This search looks for the strain along [001] under uniaxial stress that brings the density of states near the Fermi level of ZnNi (CsCl type) to 0.562 states/eV per atom, to within 0.003 states/eV per atom, using r2SCAN calculations in the unnamed code. The workflow accepts -3.6, -2.4, -1.2 and 0 % as settings and no others.

At 0 %, the first run yields 0.571 states/eV per atom.

With the first run at an end of the range and its value too high, only one direction is left to explore. The workflow continues with -1.2 %: 0.556 states/eV per atom.

Between -1.2 % and 0 % the result passes the target of 0.562 states/eV per atom, but both values stay outside the tolerance and no further setting is available. The best result is 0.556 states/eV per atom, at -1.2 %. A straight line through the two results reaches the target at about -0.7 %.